The question is which of 10 crystals that contain arsenic reaches a band gap of 0.655 eV, to within 0.060 eV. Each candidate is calculated separately with SG4, using VASP.

From earlier calculations, the mean nearest-neighbour distance of every candidate is already known:

| candidate | mean nearest-neighbour distance (Å) |
|---|---|
| Bi5As3Te6 (Pm) | 2.9002 |
| As4Te3 (C2/m) | 2.7622 |
| Ga2SbAs (R3m) | 2.4995 |
| AlAs (Cmcm) | 2.6132 |
| AlAs (wurtzite) | 2.4512 |
| SrAs2O6 (P-31m) | 1.9264 |
| Cd2Ge2AsP3 (C2) | 2.3922 |
| Al4GaSb2As3 (I-4m2) | 2.5184 |
| CdPbAsP (P-4) | 2.5932 |
| MgGa2SiAs4 (I-4) | 2.4171 |

For crystals that contain arsenic, earlier results give a useful rule: when the mean nearest-neighbour distance is larger, the band gap is mostly smaller. The choice below follows this rule.

1. First, MgGa2SiAs4 is calculated. The result is a band gap of 0.504 eV.
2. To raise the result, we choose a smaller mean nearest-neighbour distance. The candidate Cd2Ge2AsP3 (2.3922 Å) gives 0.619 eV.

Cd2Ge2AsP3 meets the target with 0.619 eV. The search took two runs.